### Dependence of the density of Zr2Mo2SiC3 (P6_3mc) on strain along [0001] under uniaxial stress

We sought the strain along [0001] under uniaxial stress at which the density of Zr2Mo2SiC3 (P6_3mc) reaches 7.09 g/cm³ within 0.01 g/cm³, using PET-MAD-S 1.6 calculations in UPET 0.3.1. Calculations are available only at the following settings: -3, -2, -1 and 0 %.

An initial calculation at -3 % yields 7.12 g/cm³. It is known that stretching a crystal usually lowers its density. As the value so far was too high, the search moved to -1 %, where the result was 7.06 g/cm³. A linear estimate from the last two results places the target near -2.0 %. At the closest available setting, -2 %, we obtain 7.09 g/cm³. The tolerance is thus satisfied, and the search terminates after three runs.